For CaC2 (I4/mmm), the biaxial strain in the (001) plane giving a minimum direct gap of 2.491 eV (within 0.020 eV) is determined by AM05 calculations in Quantum ESPRESSO. Calculations are available only at 0, +1.5, +3 and +4.5 %.

The first run, at 0 %, gives 2.183 eV. With the value of the first run too low at the extreme setting, the search can proceed in one direction only. It continues with +1.5 %, giving 2.292 eV.

Fitting a straight line to the last two runs puts the target near +4.2 %. At +4.5 %, the nearest available setting, the result is 2.497 eV. This is within tolerance of the target, 2.491 eV, and the search ends after three runs.